**The share of Ni replaced by Au at which Fe3Ni5 (P2/m) reaches a target net spin moment per atom**

The question here is which share of Ni replaced by Au sets the net spin moment per atom of Fe3Ni5 (P2/m) to 1.17 μB, within 0.01 μB, and we answer it with PBEsol calculations in SIESTA. For the structures, we rely on a prior relaxation with LDA. The available settings are 0, 40, 60, 80 and 100 %, and no others.

Our first run uses 40 % and returns 1.25 μB. Since the result is too high and one run does not fix the direction, a second run follows at 60 %. It gives 1.16 μB. The result meets the target within the tolerance, and the search stops after two runs.